Which strain along [11-20] under uniaxial stress brings the volume per atom of Cd2TeS (P3m1) to 30.091 Å³, within 0.008 Å³? Calculations with PBE+D3, done in CP2K, settle this. Calculations can be done at -1, -0.5, 0, +0.5 and +1 % and at no other setting.

At 0 %, the first run gives 30.016 Å³. The value is too low. We know that stretching a crystal usually gives it more volume. So we move to +0.5 %. The result is 30.054 Å³. Drawing a straight line through the last two results points to about +0.99 %. The next run is at +1 %, the nearest possible. It gives 30.095 Å³. This is close enough. The search stops.